The task: find the pressure at which Sc3InN4 (Pm-3m) has a band gap of 1.310 eV, to within 0.010 eV. We compute with HSE06 in the unnamed code. Before these calculations, LDA relaxes the crystal structures. Only 0, 5, 10, 15 and 20 GPa are available as settings for the runs.

We start at 5 GPa and obtain 1.246 eV. That is too low, and one run does not show which way to go, so we try 15 GPa. It gives 1.126 eV. A straight line through the last two runs reaches the target at about -0.3 GPa. The nearest available setting, 0 GPa, gives 1.307 eV. We accept this result, since it falls within the tolerance around the target 1.310 eV. The search ends after three runs.